Goal: find the biaxial strain in the (001) plane at which the volume per atom of MgCuSb (half-Heusler) reaches 20.442 Å³, within 0.050 Å³. Calculations with LAK in VASP answer this. We can run at -1.5, 0, +1.5 and +3 %, nothing in between.

Starting at -1.5 %: 20.136 Å³. Next run: +1.5 %, chosen because the value is too low and stretching a crystal usually gives it more volume. It gives 20.779 Å³.

A straight line through the last two runs reaches the target at about -0.1 %. The nearest available setting is 0 %, which gives 20.443 Å³. Close enough to 20.442 Å³, and the search stops here.